### Choice of share of Hf replaced by Nb for a set mean nearest-neighbour distance of HfB2 (P6/mmm)

The question is at which share of Hf replaced by Nb the mean nearest-neighbour distance of HfB2 (P6/mmm) reaches 2.004 Å, within 0.002 Å. Calculations with PBEsol in VASP answer it. Each run must use one of the settings 0, 25, 50, 75 and 100 %.

Run one is at 50 %. It gives 2.013 Å. The target is lower. With one run only, the way to go is unclear. The next run is at 75 %. It gives 2.005 Å. The tolerance is met. The search is complete after two runs.